**Tuning the pressure to reach a chosen elastic constant C11 for BAs (zinc blende)**

We wanted to find the pressure at which the elastic constant C11 of BAs (zinc blende) came to 289.9 GPa, within 3.0 GPa, and answered this with PBEsol calculations in VASP 6.6.1. Only 0, 3, 6, 9 and 12 GPa were open to calculation, so the answer had to be chosen from among these values.

We began at 0 GPa and obtained 276.6 GPa. With the first run at the end of the available range and its result too low, every remaining candidate lay on one side. We took 3 GPa next and obtained 291.2 GPa. With the result inside the tolerance around the target of 289.9 GPa, the search finished after two runs. Between the runs, interpolation gave about 2.73 GPa as the setting for exactly 289.9 GPa.